Calculations with MACE-MPA-0+D3(BJ), run in MACE, are used here to find the pressure that brings the volume per atom of La3Sc2N5 (C2/m) to 14.60 Å³ within 0.03 Å³. Not every setting is open to calculation. Runs can be carried out at 0, 1.5, 3 and 6 GPa only.

Starting at 0 GPa, the calculation gives 15.24 Å³.

The result so far is too high, and physics points the way: pressure lowers the volume per atom. Moving accordingly to 1.5 GPa gives 15.07 Å³.

Drawing a straight line through the last two results points to roughly 5.6 GPa. The closest setting on offer, 6 GPa, yields 14.61 Å³.

This lands close enough to the target of 14.60 Å³, and the search stops there.